Si (Cmcm): biaxial strain in the (100) plane for a specified strain normal to the plane

The biaxial strain in the (100) plane that brings the strain normal to the plane of Si (Cmcm) to −0.6 % ± 0.1 % is sought, using r2SCAN+rVV10 in the unnamed plane-wave code. Calculations can be set up at -3, -1.5, +1.5 and +3 % and at no other settings.

Run 1 is at −1.5 %: 0.7 %. The value is too high. Since a crystal that is stretched in a plane usually gets thinner across it, the next run uses +1.5 %, which gives −0.6 %. This is close enough to −0.6 %. The search is complete.